Which of 14 crystals of four elements had a maximum zone-centre phonon frequency without LO shift of 774.0 cm⁻¹, within 20.0 cm⁻¹? The maximum zone-centre phonon frequency without LO shift was calculated for one candidate at a time with MACE-MPA-0 in MACE. The mean nearest-neighbour distance of the candidates had been calculated before, and the values appear in the table below.

\begin{tabular}{lrr}
\hline
candidate & structure & mean nearest-neighbour distance (Å) \\
\hline
AlGa7Sb2N6 & Pm & 2.0200 \\
ZrTi2MoGe4 & C2/m & 2.5795 \\
TaSnPb2O6 & Fm-3m & 2.2063 \\
LaPdBiSb & P4/nmm & 3.0242 \\
YSc3Ga2N6 & Cm & 2.0329 \\
Lu2TaNbO8 & P2 & 1.9800 \\
ZrHf2MoN4 & Pmm2 & 2.2201 \\
Hf2SiPbO8 & I-4m2 & 1.8887 \\
Zr2TiNbSi4 & Pm & 2.5374 \\
Na2NbAuO4 & P-6m2 & 2.0796 \\
SrTi2SnO6 & Fm-3m & 2.1360 \\
InAgGeSe4 & I-4 & 2.4840 \\
AlIn5PN5 & P3m1 & 2.1461 \\
CaCoNiP2 & I-4m2 & 2.4039 \\
\hline
\end{tabular}

Among crystals of four elements, a larger mean nearest-neighbour distance had mostly gone together with a lower maximum zone-centre phonon frequency without LO shift in earlier results. The search made use of this.

ZrTi2MoGe4 was calculated first. Its maximum zone-centre phonon frequency without LO shift came to 260.1 cm⁻¹. Since the value was below the target, Hf2SiPbO8 was tried next, with a smaller mean nearest-neighbour distance of 1.8887 Å. The result was 897.3 cm⁻¹. A straight line through the last two results put the target at a mean nearest-neighbour distance of about 2.0224 Å. Of the remaining candidates, AlGa7Sb2N6 came nearest, with 2.0200 Å, and it gave 573.1 cm⁻¹. Joining the last two results with a straight line suggested a mean nearest-neighbour distance near 1.9386 Å. Lu2TaNbO8, at 1.9800 Å, was the nearest remaining choice and gave 777.5 cm⁻¹. This crystal met the target, and the search ended there.